A screen of crystals of four elements for a given effective hole mass

The question here is which of the 12 crystals of four elements comes to an effective hole mass of 0.25 mₑ, to within 0.04 mₑ. Calculations are done one candidate at a time, with MGGAC in VASP. Before these calculations, all geometries had been optimised using r2SCAN. Earlier calculations give the following values of band gap for the candidates:

```
candidate     structure  band gap (eV)
Al2Ga2InAs5        Imm2          2.061
ZnAg2SiS4        Pmn2_1          2.342
ZnSiSbAs     I2_12_12_1          1.251
Hg2Pb2Te3Se        Fmm2          0.642
ZnAlAsS             R3m          2.493
Na2Al2SeS3           C2          4.829
Zn2Si2SbAs3          C2          1.562
Zn2AlAgSe4        I-42m          2.415
Al4InSb4P           I-4          1.934
Al2Au2SeS3           C2          2.522
Y2AlInN4           P3m1          1.734
HfSnPb2O6        P4/mmm          3.009
```

Earlier work on crystals of four elements suggests that their band gaps and effective hole masses mostly rise together, a larger band gap going with a larger effective hole mass. That guided the selection here. A first calculation for Na2Al2SeS3 returns 1.86 mₑ. The value is above the target, so ZnSiSbAs is chosen for its smaller band gap of 1.251 eV. Its result is 0.24 mₑ. ZnSiSbAs meets the target with 0.24 mₑ, after two runs.